I search for the biaxial strain in the (100) plane that gives CuInS2 (I-42d) a mean nearest-neighbour distance of 2.3500 Å, within 0.0009 Å. The runs use r2SCAN in the unnamed plane-wave code. The available runs cover -3, -2, -1 and 0 %, with nothing in between.

At 0 %, the first run comes out at 2.3557 Å. So far the value comes out too high. I choose −2 % next because stretching a crystal usually moves its atoms apart, and it gives 2.3437 Å. The linear estimate from the last two runs puts the target at about −1.0 %. At −1 %, the closest setting I can use, the value is 2.3495 Å. That is within the tolerance, and the search stops here.

Here are all of those runs in one table, in the order I made them.

| strain (%) | mean nearest-neighbour distance (Å) |
|---|---|
| 0 | 2.3557 |
| −2 | 2.3437 |
| −1 | 2.3495 |